### Finding the biaxial strain in the (001) plane at which CoNi3 (Cmmm) reaches a target in-plane stress

To locate the biaxial strain in the (001) plane at which CoNi3 (Cmmm) attains an in-plane stress of 7.4 GPa within 0.9 GPa, we performed MACE-MPA-0 calculations in MACE at several settings. The setup permits computations at -2, -1, +1 and +2 %, and no further settings are included in the series.

A first calculation at −1 % gives a value of −4.4 GPa.

As the current result is too low and more stretching needs more tensile stress, the search continues on the side this indicates, with +2 %. That run gives 7.9 GPa.

This lies within the tolerance around the target of 7.4 GPa, so the search ends here after two runs.